I search for the biaxial strain in the (001) plane that brings the volume per atom of Ga8SbAs6P (Pmm2) to 23.290 Å³ ± 0.050 Å³, calculating with PET-OMAD-S in UPET. I can run calculations only at the following settings: -2, -1, 0, +1 and +2 %.

My first run is at 0 %. It gives 23.024 Å³. My current result is too low, and stretching a crystal usually gives it more volume. I therefore chose +2 % and obtained 23.484 Å³. From a straight line through the last two points, the target lies at roughly +1.2 %. I use +1 % and get 23.260 Å³. The value is close enough to 23.290 Å³, so I end the search after three runs.